# The maximum zone-centre phonon frequency without LO shift of crystals that contain nitrogen and the closest match to a target

The task is to find, among 12 crystals that contain nitrogen, one with a maximum zone-centre phonon frequency without LO shift of 774 cm⁻¹ within 10 cm⁻¹. Candidates are calculated one by one with MACE-MPA-0 in MACE.

For each candidate, the mean atomic mass is already available:

| candidate | structure | mean atomic mass (u) |
|---|---|---|
| ScAl2GaN4 | P3m1 | 28.08 |
| LaYN2 | P4/mmm | 63.96 |
| MgGePN | P3m1 | 35.48 |
| Ti3W3C2N4 | P3m1 | 64.60 |
| Zr3Hf4N7 | R-3m | 77.55 |
| AlGa2As2N | P3m1 | 55.05 |
| In3BN4 | P3m1 | 51.41 |
| Cd2BiTe6N | P31m | 121.34 |
| TaW2N3 | P-62c | 98.44 |
| YScGaN3 | P3m1 | 40.93 |
| Hf3VCN3 | Amm2 | 80.06 |
| V5WN6 | C2/m | 43.55 |

Earlier results for crystals that contain nitrogen show that those with a higher mean atomic mass mostly have a lower maximum zone-centre phonon frequency without LO shift. This guides the choice among the candidates. The first candidate is Cd2BiTe6N, with a maximum zone-centre phonon frequency without LO shift of 469 cm⁻¹. Since the value lies below the target, Zr3Hf4N7 is chosen next for its lower mean atomic mass of 77.55 u. It yields 470 cm⁻¹. The result is too low. A crystal with a lower mean atomic mass follows, MgGePN at 35.48 u, and gives 636 cm⁻¹. To raise the result, a crystal with a lower mean atomic mass is taken: ScAl2GaN4 (28.08 u). Its result is 779 cm⁻¹. This is the crystal that was looked for, and the search stops here.